## A crystal with a chosen mean nearest-neighbour distance among crystals of two elements

Using r2SCAN in VASP 6.6.1, the mean nearest-neighbour distance was calculated for one candidate at a time, to find which of 11 crystals of two elements reaches 2.90 Å, within 0.03 Å.

The mean atomic mass of every candidate is already known and is listed below.

| candidate | structure | mean atomic mass (u) |
|---|---|---|
| Si7C | P-4m2 | 26.1 |
| CsZn2 | cubic Laves | 87.9 |
| TiAu | P4/nmm | 122.4 |
| RuSi | P2_13 | 64.6 |
| Cu3As2 | Pn-3m | 68.1 |
| TiGe | P-3m1 | 60.2 |
| Mo5B6 | Cmmm | 49.5 |
| AuBi3 | P4/mmm | 206.0 |
| IrRu3 | P3m1 | 123.9 |
| Li3Hg | Fm-3m | 55.4 |
| Cu3Pd | P4/mmm | 74.3 |

Earlier data on crystals of two elements point the way here. Those with a higher mean atomic mass mostly show a larger mean nearest-neighbour distance. Starting with Cu3Pd, the calculated mean nearest-neighbour distance is 2.59 Å. That is too low, so a crystal with a higher mean atomic mass comes next: TiAu, with a mean atomic mass of 122.4 u. It gives 2.72 Å. A straight-line estimate through the last two results lands at a mean atomic mass of about 189.0 u. Since AuBi3, at 206.0 u, is closest among the rest, it was run next and gave 2.88 Å. That matches the target of 2.90 Å, and the search ends with this crystal.